In search of the right pressure: the density of MgS (rock salt)

Using PET-MAD-S 1.6 in UPET, I looked for the pressure at which the density of MgS (rock salt) equals 2.685 g/cm³ to within 0.020 g/cm³. Only the following settings could be computed: 0, 3, 6, 9 and 12 GPa.

The first calculation, at 0 GPa, comes out at 2.652 g/cm³.

So far the value was too low. It is well established that pressure raises the density, so the next setting to try was 3 GPa, and it gave 2.744 g/cm³.

No available setting meets the target of 2.685 g/cm³ within the tolerance. It sits between the results for 0 GPa and 3 GPa, which are neighbours, and the nearer one is 0 GPa at 2.652 g/cm³. Interpolating linearly between the two puts the target at about 1.1 GPa.